## Selection among crystals that contain tin by band gap

Among 11 crystals that contain tin, one with a band gap of 1.78 eV to within 0.10 eV is sought. Candidates are calculated one after another, using SCAN in VASP. Geometries were taken from a prior relaxation with r2SCAN. Known values of the mean atomic mass are available for all candidates and are given in the following table.

| candidate | structure | mean atomic mass (u) |
|---|---|---|
| Ba2ZrSnO6 | P4/mmm | 58 |
| CdSi2SnO6 | C2/c | 38 |
| GeSn3Se4 | P4/mmm | 93 |
| Zn2SnTe2Se | Cm | 97 |
| Cd2Sn3O8 | C2/m | 55 |
| SiSn | Imm2 | 73 |
| Sr2TiSnO6 | P4/mmm | 44 |
| CuSn4 | Ccce | 108 |
| KSn2AsBr2 | P-6m2 | 85 |
| Ag2SnPbO4 | P-6m2 | 76 |
| HfSnS4 | I2_12_12_1 | 71 |

Among crystals that contain tin, a higher mean atomic mass has in earlier results mostly gone with a smaller band gap, and the choice is made accordingly.

The search begins with Zn2SnTe2Se, which gives 0.31 eV.

With the value too low, the next choice is HfSnS4, whose mean atomic mass of 71 u is lower. The calculation gives 0.81 eV.

This is below the target, so a crystal with a lower mean atomic mass is taken next: Cd2Sn3O8, with a mean atomic mass of 55 u. It gives 1.72 eV.

The result agrees with the target of 1.78 eV within the tolerance, and this crystal is therefore the one that was sought.